# Finding the biaxial strain in the (0001) plane at which AlGaO3 (R3m) reached a chosen in-plane stress

Using TPSS in VASP, we searched for the biaxial strain in the (0001) plane at which the in-plane stress of AlGaO3 (R3m) came to 5.365 GPa, within 1.000 GPa. The only settings at which runs could be carried out were -2, -1, +1 and +2 %.

The first run, at +2 %, gave 9.155 GPa. At this point the value was too high. From physics, more stretching needs more tensile stress. Following this, +1 % was run next and gave 4.841 GPa. As this was close enough to 5.365 GPa, the search was finished. From an interpolation between the runs, exactly 5.365 GPa would be reached at about +1.12 %.